### TaNbMo2S8 (Imm2): control of the density by variation of the biaxial strain in the (010) plane

The biaxial strain in the (010) plane at which the density of TaNbMo2S8 (Imm2) reaches 5.391 g/cm³, within 0.010 g/cm³, is determined from calculations with rev-vdW-DF2 in CP2K 2026.2. Only the settings -1, 0, +1 and +2 % could be sampled in the runs.

Starting at +2 %, the calculation yields 5.217 g/cm³.
The last value was found to be too low. This points to the side of +1 %, because stretching a crystal usually lowers its density, and a value of 5.303 g/cm³ was obtained with that setting.
Assuming a linear dependence between the last two points, the target would be reached at about 0.0 %. At 0 %, the nearest setting available, 5.392 g/cm³ is obtained.
The result therefore agrees with the target of 5.391 g/cm³ within the tolerance, so no further runs were made. In total, three runs were required.